# Pressure required for a specified lattice parameter a in TaP (I4_1md)

This memo records a search for the pressure at which TaP (I4_1md) has a lattice parameter a of 3.3031 Å, within 0.0020 Å, using PBEsol in VASP 6.6.1. The set of permitted settings is 0, 2, 4 and 8 GPa. Runs outside this set are not possible.

The first run, at 4 GPa, gives 3.2936 Å. Pressure usually shortens the lattice parameters. With the value too low, this points to 0 GPa as the next setting. Result: 3.3101 Å. Drawing a straight line through the last two points puts the target near 1.7 GPa. The run at 2 GPa, the closest available setting, gives 3.3018 Å. 3.3018 Å at 2 GPa is within tolerance. The search is complete.